## Worked exercise: finding the pressure that gives Cd3BiAs2N (P-6m2) a chosen change in volume per atom

The change in volume per atom of Cd3BiAs2N (P-6m2) depends on the pressure. We look for the pressure at which it equals -4.047 %, within 0.300 %. All runs use LDA in VASP 6.6.1. Runs are possible only at the settings 1.5, 3, 4.5 and 6 GPa.

A first calculation at 6 GPa yields -7.550 %. A first result below the target at the outermost setting leaves only one direction open. The search therefore turns to 3 GPa and finds -4.188 %. That is close enough to -4.047 %. No further run is needed.